### Sc2SiGe (Amm2): setting the mean nearest-neighbour distance by means of biaxial strain in the (001) plane

At which biaxial strain in the (001) plane does Sc2SiGe (Amm2) attain a mean nearest-neighbour distance of 2.619 Å, within a tolerance of 0.001 Å? Calculations with PBEsol in GPAW 26.7.0 are used to answer this. The set of admissible settings is restricted to -0.5, 0, +0.5 and +1 %.

The search begins at 0 %, where the result is 2.623 Å. With the value too high, the relation that stretching a crystal usually moves its atoms apart determines the side on which to continue. The run at −0.5 % returns 2.619 Å. This result is within the tolerance, and the search ends after two runs.